The task: find, among 11 crystals that contain lanthanum, a crystal whose band gap equals 3.7 eV to within 0.2 eV. AM05 calculations in Quantum ESPRESSO handle one candidate at a time. We take the crystal structures from an earlier relaxation with PBE.

We start from the known mean atomic mass of all candidates:

| candidate | structure | mean atomic mass (u) |
|---|---|---|
| LaYAl2O6 | R32 | 37.78 |
| NaLaZr2O6 | Fm-3m | 44.03 |
| LaSc2SbO6 | R32 | 44.66 |
| LaLuAl2O6 | R3 | 46.38 |
| La2O3 | P-3m1 | 65.16 |
| NaLaZr2O6 | Imm2 | 44.03 |
| La2Be3As3P | Amm2 | 62.29 |
| BaLaBi2Sb2 | Cm | 156.29 |
| La2Ga4Pd3Ir | P4mm | 106.82 |
| La2Pd3IrSn4 | P4mm | 126.41 |
| La3YN4 | Pm-3m | 70.21 |

We let earlier results guide the choice: for crystals that contain lanthanum, the band gap is mostly smaller where the mean atomic mass is higher. A first calculation for La3YN4 yields 0.0 eV. The value lies below the target, so the next candidate has a lower mean atomic mass: LaYAl2O6 at 37.78 u, giving 4.5 eV. We need a higher mean atomic mass and take LaLuAl2O6, with 46.38 u. It returns 5.1 eV. LaLuAl2O6 goes against the rule of thumb and moves away from the target. The mean atomic mass alone does not decide, and we go on. Since the value is too high, we choose La2O3, with a higher mean atomic mass of 65.16 u, and obtain 3.8 eV. This meets the target 3.7 eV, so this crystal is the one we look for. The search ends after four runs.